## Searching among films that contain chromium for a target maximum atomic spin moment

The aim here is to identify, among 10 films that contain chromium, a crystal whose maximum atomic spin moment equals 3.65 μB within 0.07 μB. Candidates are calculated one after another with PBE in VASP. The candidates, together with their mean nearest-neighbour distances from earlier calculations, are listed below.

\begin{tabular}{lrrr}
\hline
candidate & crystal structure & film & mean nearest-neighbour distance (Å) \\
\hline
CrMo2Sn6(0001) & – & 7 Å, Mo at the surface & 2.826 \\
CrN(11-20) & WC type & 8.0 Å & 1.965 \\
BaCr2As2(101) & I4/mmm & 11.8 Å & 2.623 \\
CrNi2S2(10-11) & – & 8 Å, Cr at the surface & 2.253 \\
CrW2Sn6(0001) & – & 7 Å, W at the surface & 2.822 \\
CrSb2(101) & I4/mcm & 4.3 Å & 2.926 \\
NbCr3C4(100) & C2/m & 14.4 Å & 1.972 \\
Zn2CrTe3(010) & Imm2 & 19.8 Å & 2.656 \\
Cr2SbAs(11-20) & P-6m2 & 3.8 Å & 2.533 \\
CrFeNiO3(001) & – & 13 Å, Cr at the surface & 2.053 \\
\hline
\end{tabular}

Previous results for films that contain chromium indicate that the maximum atomic spin moment is mostly larger where the mean nearest-neighbour distance is larger. This relation informs the selection.

The first candidate is CrMo2Sn6(0001), for which the maximum atomic spin moment comes out as 3.38 μB.

This result is too low, so a crystal with a larger mean nearest-neighbour distance is taken next: CrSb2(101), with a mean nearest-neighbour distance of 2.926 Å. It gives 3.62 μB.

With this value, the crystal meets the target of 3.65 μB and the search is complete after two runs.